## Volume per atom of GaAlP2 (P-4m2) as a function of biaxial strain in the (001) plane

The search determines the biaxial strain in the (001) plane at which the volume per atom of GaAlP2 (P-4m2) reaches 20.673 Å³ to within 0.030 Å³, using PET-OMAD-S calculations in UPET 0.3.1. Results are available solely for -1, 0, +1 and +2 %.

The first run, at 0 %, gives 20.294 Å³. The result is too low, and because stretching a crystal usually gives it more volume, the correction points toward +1 %. The run there gives 20.492 Å³.

A straight line through the last two runs reaches the target at about +1.9 %, and the nearest available setting, +2 %, gives 20.684 Å³. The result matches the target of 20.673 Å³ within the tolerance, so the search ends after three runs.